I looked for the strain along [0001] under uniaxial stress that brings the Fermi velocity of MoP (WC type) to 6.328 ×10⁵ m/s, within 0.010 ×10⁵ m/s, using PBEsol in GPAW and trying one setting after another. Runs are possible only at -0.8, 0, +0.8 and +1.6 %, so that is the set of settings to choose from.

The first setting was 0 %, with a result of 6.198 ×10⁵ m/s.
It was too low, and without a second point I had no idea which way to go, so I ran +1.6 % as well, giving 6.330 ×10⁵ m/s.
Since this lies within the tolerance, the search was complete after two runs.
Exactly 6.328 ×10⁵ m/s would lie at about +1.576 %, going by an interpolation between the runs.